To find out which strain along [111] under uniaxial stress brought the uniaxial stress of Si3N4 (I-43d) to −5.77 GPa (within 1.00 GPa), I did a series of calculations in the unnamed code with r2SCAN. The set of settings open to calculation was -2, -1, +1 and +2 %, and nothing else.

Starting at +2 %, I got 10.42 GPa. With the result too high, I used the fact that more stretching needs more tensile stress to pick the side of the next step. +1 % gave 5.31 GPa.

Drawing a straight line through the last two results put the target at roughly −1.2 %, so I ran the closest available setting, −1 %. It gave −5.51 GPa. That matched the target of −5.77 GPa within the tolerance, so I stopped.